This section searches for the biaxial strain in the (0001) plane at which CdH2O2 (P-3m1) has a band gap of 1.726 eV, within 0.005 eV. The runs use PBE+D3(BJ) in GPAW. Results are available for -2.4, -1.6, -0.8 and 0 %, and nowhere in between.

The first run, at 0 %, gives 1.689 eV. With the first run at an extreme setting and a result below the target, there is no room to go further out. The search continues with -1.6 % and obtains 1.759 eV.

Drawing a straight line through the last two results puts the target near -0.85 %. The closest setting on offer, -0.8 %, gives 1.726 eV. Since this lies within the tolerance of the target, no further runs are needed.

For reference, the runs described above appear in the following table in the sequence in which they were performed.

| strain (%) | band gap (eV) |
|---|---|
| 0 | 1.689 |
| -1.6 | 1.759 |
| -0.8 | 1.726 |